Finding a crystal with a given band gap among crystals that contain nitrogen

We want a crystal among 10 crystals that contain nitrogen whose band gap is 2.844 eV to within 0.070 eV. Each candidate is calculated separately with PBE in CP2K. Before these calculations, the structures were relaxed with PBEsol.

The mean atomic mass of each candidate is already known:

\begin{tabular}{lr}
\hline
candidate & mean atomic mass (u) \\
\hline
Sn2CN4 (Aea2) & 44 \\
ZrWN2 (P-6m2) & 76 \\
Ga5InN6 (Cm) & 46 \\
Al2BN3 (P-3m1) & 18 \\
Ga5InN6 (P31m) & 46 \\
Sc5InN6 (Cmmm) & 35 \\
HfTi4N5 (C2/m) & 44 \\
WMoN2 (P-3m1) & 77 \\
Nb4CN3 (Pm-3m) & 53 \\
ZrTiN2 (R-3m) & 42 \\
\hline
\end{tabular}

Earlier calculations on crystals that contain nitrogen show mean atomic masses and band gaps mostly moving in opposite directions: a higher mean atomic mass tends to come with a smaller band gap. The search relies on this.

The first candidate is HfTi4N5, with a band gap of 0.000 eV.

Since the value falls short of the target, we pick Al2BN3, with a lower mean atomic mass of 18 u. Its result is 2.853 eV.

That matches the target of 2.844 eV, and the search among the crystals stops here.